Of 13 crystals of space group C2/c, which reaches a band gap of 1.36 eV (tolerance 0.20 eV)? Each candidate is calculated in turn with PBEsol in VASP. The structures used here were first relaxed with PBE.

The table gives the known mean atomic mass of each candidate.

| candidate | mean atomic mass (u) |
|---|---|
| Nb2O5 | 38 |
| Ta2NbC3 | 82 |
| TiNbVN3 | 39 |
| Zn3Sb2O8 | 44 |
| Al2SiO5 | 20 |
| Cr2F5 | 28 |
| Zr2PtSnS8 | 63 |
| Li2WO3 | 41 |
| Si2SnO6 | 30 |
| AuSbS3 | 83 |
| Zn3As2O8 | 36 |
| Li2ZrO3 | 26 |
| MgGeO3 | 29 |

Earlier results for crystals of space group C2/c show that a higher mean atomic mass mostly goes with a smaller band gap. This guides the choice of the next candidate. The first candidate, Li2ZrO3, gives 3.85 eV. The result is too high. The next candidate is Zr2PtSnS8, with a higher mean atomic mass of 63 u. It gives 0.63 eV. A lower mean atomic mass should raise the result. Candidate Zn3Sb2O8 (44 u) gives 1.31 eV. This crystal is the one sought. Search complete.